## Search over share of Si replaced by Ge for a set band gap of Si2N2O (Cmc2_1)

The question is which share of Si replaced by Ge brings the band gap of Si2N2O (Cmc2_1) to 3.849 eV, within 0.100 eV. Calculations with LDA in SIESTA answer it. Before these calculations, each structure was relaxed with PBEsol. The set of possible settings is limited to 0, 25, 50, 75 and 100 %.

The first run, at 75 %, gives 3.284 eV.
The value is too low, and one run gives no direction. So the next run is at 25 %. It gives 4.275 eV.
The linear estimate from the last two runs is about 46 %. The closest setting on offer is 50 %. The result is 3.853 eV.
This matches the target within the tolerance. The search ends here.